Calculations with r2SCAN, performed in GPAW, were used to establish at which pressure the lattice parameter c of NaBi (P4/mmm) came to 4.792 Å within a tolerance of 0.005 Å. Runs were possible only at the following settings: 0, 0.5, 1 and 1.5 GPa.

Starting at 0 GPa, the calculation gave a value of 4.858 Å.
The current value was too high, and because pressure usually shortens the lattice parameters, the search turned to the side this implied. At 0.5 GPa the result was 4.823 Å.
A linear estimate put the target at approximately 0.94 GPa. The closest setting that could be used was 1 GPa, where the result was 4.792 Å.
As this was within the tolerance, the search stopped at that point.